Finding the share of Pb replaced by Hg that gives PbTe (rock salt) a chosen lattice parameter a

Goal: a lattice parameter a of 6.5587 Å for PbTe (rock salt), within 0.0200 Å, by choosing the share of Pb replaced by Hg. Method: PET-OMat-S, run in UPET 0.3.1. Runs are available only at 0, 25, 50, 75 and 100 %.

First run: at 50 %, the result is 6.3853 Å. This value is too low. One run does not show which way to go. So a second run is made at 100 %, and it gives 6.1495 Å. We moved in the wrong direction. The next setting, 25 %, lies on the other side. The result is 6.4796 Å. The last two runs define a straight line. That line hits the target at roughly 7 %. The run at 0 %, the nearest setting, gives 6.5726 Å. This meets the target within the tolerance. The search took four runs.